Formation energy screening of crystals that contain yttrium against a target value

The aim is to find which of 10 crystals that contain yttrium has a formation energy of -1.02 eV/atom, to within 0.10 eV/atom. The formation energy is calculated for one candidate at a time with SevenNet-0 in SevenNet.

The mean nearest-neighbour distance of each candidate is known from earlier calculations and is listed below.

```
candidate     structure  mean nearest-neighbour distance (Å)
YTeO               Cmce                               2.5243
La2YScO6          P-3m1                               2.3024
YAlO3              P3m1                               1.9679
YFeNi4            P-6m2                               2.4992
DyY2ClO4         P4/mmm                               2.3629
Y4NbBi2SbS14       C2/m                               2.6187
YRu2           P6_3/mmc                               2.7790
Y2Sc2AlInN6          C2                               2.2126
YAl3O6               R3                               1.9199
YSc4N5             Immm                               2.2519
```

Among crystals that contain yttrium, a larger mean nearest-neighbour distance has mostly gone with a higher formation energy in earlier results. This trend is used to choose which candidate to try.

Starting with YRu2 gives a formation energy of -0.32 eV/atom. The result lies above the target. The next choice, Y4NbBi2SbS14, has a smaller mean nearest-neighbour distance of 2.6187 Å and gives -1.06 eV/atom. This meets the target of -1.02 eV/atom to within tolerance, and the search among the crystals ends.